## Finding a crystal with a wanted band gap among crystals of three elements

I searched 15 crystals of three elements for a band gap of 1.00 eV, allowing 0.10 eV. The calculations were made with LDA in SIESTA 5.4.2, one candidate after another. The calculations used crystal structures that had previously been relaxed with PBE.

Each candidate's mean atomic mass, known in advance, is given below:

```
candidate	mean atomic mass (u)
AlBiO3 (R-3)	56.79
Fe2Co3Ni3 (Pmmm)	58.07
MnFeNi6 (P4/mmm)	57.87
GaIn2N3 (Cmc2_1)	56.90
CoSnO3 (R-3)	45.13
CuBS2 (I-42d)	34.62
Ga4InSb5 (R3m)	100.25
Al3InO6 (R3)	29.18
Rb2SnCl6 (P4/mnc)	55.82
CoNi2Ge6 (P-3m1)	68.01
ZrGeO4 (Cmmm)	37.98
V3B3N8 (Pm)	21.24
YZr2Ti (P3m1)	79.81
Al5As2P3 (R3m)	37.77
Ca3ZnO4 (Pm-3m)	31.20
```

For crystals of three elements, earlier results indicate that the band gap is mostly smaller where the mean atomic mass is higher. The choice of candidates followed this.

The first calculation, for CuBS2, gave 1.75 eV. That is too high, so I took a crystal with a higher mean atomic mass next: CoSnO3, with a mean atomic mass of 45.13 u. It gave 0.00 eV. A linear estimate from the last two results gives a mean atomic mass of about 39.12 u. The closest remaining candidate is ZrGeO4, with 37.98 u, which gave 1.02 eV. This is the crystal I was looking for, so the search ends here.